## Finding the biaxial strain in the (001) plane at which MgZnSi2N4 (P2_1) attains a chosen volume per atom

Using PBEsol in VASP, I searched for the biaxial strain in the (001) plane at which the calculated volume per atom of MgZnSi2N4 (P2_1) equals 10.56 Å³ to within 0.01 Å³. Calculations can be carried out only at the following settings: -0.75, 0, +0.75 and +1.5 %.

The first run, at +1.5 %, gave 10.66 Å³. It is known that stretching a crystal usually gives it more volume. As my value so far was too high, I moved to +0.75 %, where the calculation gave 10.56 Å³. The result agrees with the target within the tolerance, and the search was complete after two runs.